This memo describes a search for the biaxial strain in the (0001) plane at which LaYAl2S6 (R32) has an in-plane stress of 1.35 GPa, with a tolerance of 0.30 GPa. The calculations use CHGNet 0.3.0 in the chgnet package. Calculations are available only at the following settings: -2.4, -1.2, +1.2 and +2.4 %.

A first calculation at -2.4 % yields -2.54 GPa. With the result too low, the next setting is chosen on the side indicated by physics: more stretching needs more tensile stress. The run at +1.2 % returns 1.43 GPa. The result agrees with the target of 1.35 GPa within the tolerance, so no further runs are needed. Interpolated between the runs, the setting for exactly 1.35 GPa is about +1.13 %.